## Which of the crystals of four elements comes closest to the target minimum direct gap

Our aim was to identify, among 13 crystals of four elements, a crystal with a minimum direct gap of 4.15 eV to within 0.20 eV. Each candidate's minimum direct gap was calculated in turn with G0W0@PBE in VASP 6.6.1. The geometries entering these calculations come from an earlier relaxation with PBEsol.

Below, each candidate appears with its mean atomic mass, which was available from the outset.

```
candidate          mean atomic mass (u)
AlGaB2N4 (Cm)                     21.79
CaMgFeH6 (F-43m)                  14.03
ZrHf2SiO8 (Pmm2)                  50.36
BaCdBiF (P4/nmm)                 119.43
Ba2LiReO6 (Fm-3m)                 56.38
Sr2BBrN2 (R-3m)                   48.99
KNaGa2Te4 (I422)                  88.99
CaZnAsF (P4/nmm)                  49.84
Ca2TiSnO6 (Fm-3m)                 34.27
Al3GaSb3As (Cm)                   73.86
Al4GaInP6 (C222)                  39.86
AlGaIn2O6 (P-6m2)                 42.23
BaSn2PbS4 (C2/m)                  88.77
```

Earlier results for crystals of four elements show that those with a higher mean atomic mass mostly have a smaller minimum direct gap, and this was used to guide the choice of candidates. For Al3GaSb3As, the first candidate, the minimum direct gap turned out to be 1.15 eV. This is too low, so we turned next to a crystal with a lower mean atomic mass, namely AlGaB2N4, whose mean atomic mass is 21.79 u. It gave 5.47 eV. A linear estimate from the latest two points places the target at a mean atomic mass of about 37.70 u, and Al4GaInP6, whose mean atomic mass of 39.86 u is closest among those left, gave 2.21 eV. The last two results, joined by a straight line, suggest a mean atomic mass of about 29.11 u. The nearest remaining candidate is Ca2TiSnO6 (34.27 u), for which we found 5.22 eV. After four runs, the search closes without finding the crystal it was looking for. The rule behind the search, applied to the results so far, calls for a mean atomic mass between 34.27 u and 39.86 u, but no candidate that remains untried lies within those bounds. Of the crystals computed, Ca2TiSnO6 came closest, with 5.22 eV.